We look for a band gap of 2.2 eV, within 0.3 eV, among 14 crystals of two elements. One crystal is calculated at a time. The method is mBJ, and the program is VASP 6.6.1. Before these calculations, all structures had been relaxed with PBEsol.

The table below gives the known mean atomic mass of every candidate.

```json
[
  {"candidate": "V2O5", "structure": "C2/c", "mean atomic mass (u)": 26.0},
  {"candidate": "Si15Ge", "structure": "Amm2", "mean atomic mass (u)": 30.9},
  {"candidate": "HgF2", "structure": "rutile", "mean atomic mass (u)": 79.5},
  {"candidate": "In2O3", "structure": "R-3c", "mean atomic mass (u)": 55.5},
  {"candidate": "Al2Ru", "structure": "I4/mmm", "mean atomic mass (u)": 51.7},
  {"candidate": "CaF2", "structure": "fluorite", "mean atomic mass (u)": 26.0},
  {"candidate": "Au2O3", "structure": "Fdd2", "mean atomic mass (u)": 88.4},
  {"candidate": "SnO2", "structure": "P4_2/mnm", "mean atomic mass (u)": 50.2},
  {"candidate": "MgO", "structure": "P4_2/mnm", "mean atomic mass (u)": 20.2},
  {"candidate": "SiO2", "structure": "rutile", "mean atomic mass (u)": 20.0},
  {"candidate": "Al4C3", "structure": "R-3m", "mean atomic mass (u)": 20.6},
  {"candidate": "BeO", "structure": "P4_2/mnm", "mean atomic mass (u)": 12.5},
  {"candidate": "GaSb", "structure": "wurtzite", "mean atomic mass (u)": 95.7},
  {"candidate": "Sc2O3", "structure": "P-3m1", "mean atomic mass (u)": 27.6}
]
```

Among crystals of two elements, a higher mean atomic mass usually goes with a smaller band gap. The search uses this to pick the next candidate.

Candidate one is In2O3. Its calculated band gap is 3.1 eV. The value is too high. The next crystal, HgF2, has a higher mean atomic mass of 79.5 u. The result is 3.4 eV. The result for HgF2 moved away from the target, against the rule of thumb. So the mean atomic mass is not all that counts. The search goes on. Since the value is too high, the search moves to a higher mean atomic mass. The next candidate is Au2O3, with 88.4 u. It gives 2.0 eV. The search is complete after three runs. This crystal meets the target.